Which of 11 crystals of four elements has a band gap of 1.042 eV, within 0.100 eV? Each candidate is calculated in turn. The calculations use revTPSS in VASP. The structures used here come from an earlier relaxation with PBE.

The mean atomic mass needs no calculation here. The known values are listed below.

```
candidate    structure  mean atomic mass (u)
ZnAlGaO4           R3m                    32
KLaTi2O6          Amm2                    37
HfTiSi3Ge           C2                    64
PdRuSiGe          P4mm                    77
CuAgGeSe3           Cm                    80
AlGaBN3           P3m1                    25
Zr6TiGeO16          C2                    38
ZrTaSiGe          Pmmm                    93
Li2Mg2Pb2O5      P-3m1                    51
Ta2NbCN2          Imm2                    82
K2Na3Ag3Se4         Cm                    66
```

Earlier results for crystals of four elements show a trend. Those with a higher mean atomic mass mostly have a smaller band gap. This guides the choice. The rule applies only to crystals of four elements. The opening candidate is Zr6TiGeO16, with a result of 3.642 eV. The result is above the target. So a crystal with a higher mean atomic mass comes next: Ta2NbCN2, at 82 u. It yields 0.000 eV. The last two results define a straight line. It reaches the target at a mean atomic mass of roughly 69 u. K2Na3Ag3Se4, at 66 u, is the nearest remaining crystal. It yields 1.111 eV. This crystal is the one sought. The search ends.